The aim is to find the biaxial strain in the (001) plane at which the mean nearest-neighbour distance of ZrHf3C2N2 (I4/mmm) reaches 2.278 Å, within 0.002 Å. Calculations with r2SCAN in VASP 6.6.1 answer this. The search is restricted to -2.25, -1.5, -0.75 and 0 %, since runs are possible at these settings alone.

The initial setting is 0 %. It gives 2.286 Å. The value obtained so far was too high. It is known that stretching a crystal usually moves its atoms apart. The next run therefore used -1.5 %, on the side this points to. It gave 2.262 Å.

A linear estimate from the last two results points to about -0.50 %. The run at -0.75 %, the closest available setting, gives 2.278 Å. This result lies within the tolerance, so the search ends here.